Search over pressure for a chosen mean nearest-neighbour distance in CsSb2Se6 (Fd-3m)

At which pressure does the mean nearest-neighbour distance of CsSb2Se6 (Fd-3m) come to 2.83 Å, within 0.01 Å? Calculations with CHGNet 0.3.0 in the chgnet package are used to answer this. Calculations are available only at the following settings: 0, 1.5, 3 and 4.5 GPa.

The first setting tried is 0 GPa, and the value there is 2.89 Å.

The next run uses 3 GPa and gives 2.83 Å. This choice follows from the value so far being too high, since pressure usually brings the atoms closer together.

The run at 3 GPa gives 2.83 Å, which lies within the tolerance. The search ends here, after two runs.